This section searches 11 crystals of space group Pm that contain bismuth for a formation energy of 0.1132 eV/atom within 0.0200 eV/atom. Each candidate is calculated in turn with PBE in GPAW 26.7.0. The following table shows the volume per atom of each candidate, taken from earlier calculations.

| candidate | volume per atom (Å³) |
|---|---|
| In3BiAsP | 31.482 |
| CsK3Ag2BiSb | 38.355 |
| GeSnBiSb3Te8 | 31.851 |
| Cs3KAg2BiSb | 42.798 |
| Cs2K2Ag2BiSb | 40.863 |
| TaBiS5 | 30.203 |
| Zn2PbBi | 24.295 |
| Cs3KAg2Bi2 | 43.889 |
| ScBiSb2Te4Se2 | 33.120 |
| BiSb3Te4Se2 | 33.307 |
| Sc2BiSbTe4Se2 | 32.329 |

Among crystals of space group Pm that contain bismuth, a larger volume per atom mostly goes with a lower formation energy, according to earlier results. The search uses this to pick the next candidate. We begin with ScBiSb2Te4Se2, which gives −0.4901 eV/atom. This is too low, so we turn to a crystal with a smaller volume per atom: TaBiS5, with 30.203 Å³, which gives −0.2984 eV/atom. The result is too low. A smaller volume per atom points to Zn2PbBi, with 24.295 Å³, and the calculation gives 0.1011 eV/atom. This crystal meets the target of 0.1132 eV/atom, and the search stops.